## Adjusting biaxial strain in the (110) plane to obtain a given in-plane stress for Ti4Co5Ni (P4/mmm)

Using the unnamed code with PBEsol, I determine at which biaxial strain in the (110) plane the in-plane stress of Ti4Co5Ni (P4/mmm) is 1.46 GPa, to within 0.40 GPa. The protocol allows runs at -1, -0.5, +0.5 and +1 % and at no other settings.

I start at −1 %. The result is −3.77 GPa. The result so far is too low. Since more stretching needs more tensile stress, I move to +0.5 %, which gives 1.74 GPa. That meets the target of 1.46 GPa within the tolerance, and the search ends after two runs.